### Search among crystals that contain phosphorus for a crystal with a prescribed effective electron mass

The aim was to identify, among 12 crystals that contain phosphorus, a crystal whose effective electron mass equals 0.12 mₑ to within 0.02 mₑ. Calculations at the r2SCAN+D3(BJ) level were run with the unnamed plane-wave code for one candidate at a time. For each candidate, the band gap was determined in earlier calculations. These values are listed in the following table.

| candidate | band gap (eV) |
|---|---|
| Ga5AsP3N (Imm2) | 0.90 |
| Ag5PS4I2 (Amm2) | 1.44 |
| B6Sb5P (P31m) | 0.94 |
| Mg2AsPSe6 (R3) | 1.96 |
| ScPSe2S2 (C2) | 1.27 |
| Cd2AsPSe6 (R3) | 1.48 |
| Al5AsP3N (Imm2) | 1.60 |
| Al3PN2 (Amm2) | 1.09 |
| Al3Ga2InP6 (P31m) | 1.86 |
| AlGa2P3 (P3m1) | 1.76 |
| In2AsP (R3m) | 0.52 |
| Al3In3SbAs3P2 (P31m) | 1.27 |

Since, for crystals that contain phosphorus, a larger band gap has mostly been accompanied by a larger effective electron mass in earlier results, candidates are chosen with this in view.

ScPSe2S2 was calculated first, yielding an effective electron mass of 0.97 mₑ. The value exceeds the target. Accordingly, In2AsP, whose band gap is smaller at 0.52 eV, was calculated next and yielded 0.04 mₑ. A result below the target was obtained, so Ga5AsP3N was selected, having a larger band gap of 0.90 eV. The calculation gave 0.13 mₑ. This crystal is therefore the one that was sought, and the search is ended.